### Crystals that contain gallium: identification of a crystal with a specified formation energy

Among 9 crystals that contain gallium, a crystal with a formation energy of -2.329 eV/atom, within 0.090 eV/atom, was sought. The formation energy was calculated for one candidate at a time with PBEsol in Quantum ESPRESSO 7.5. For all candidates, the mean atomic mass is already known and is given in the following table.

\begin{tabular}{lrr}
\hline
candidate & structure & mean atomic mass (u) \\
\hline
Ga3SbP2 & P2/m & 65.5 \\
MgAl2Ga2CdO8 & Imm2 & 32.7 \\
Ga5As2P3 & Cm & 59.1 \\
La2AlGaO6 & R-3 & 47.1 \\
Ga5InP6 & Cm & 54.1 \\
Al2Ga2Sb3P & Amm2 & 73.7 \\
GaIn2Cu3O6 & C2/m & 48.8 \\
NbGa2 & P6/mmm & 77.5 \\
ZnGaAgPt & F-43m & 109.5 \\
\hline
\end{tabular}

Within crystals that contain gallium, earlier results link a higher mean atomic mass to a higher formation energy in most cases. The candidates were chosen on this basis.

The search starts with Al2Ga2Sb3P, which gives -0.154 eV/atom. Too high. Moving to a lower mean atomic mass, the next candidate is MgAl2Ga2CdO8 (32.7 u), which yields -2.357 eV/atom. The result matches the target of -2.329 eV/atom within the tolerance, so this is the crystal sought.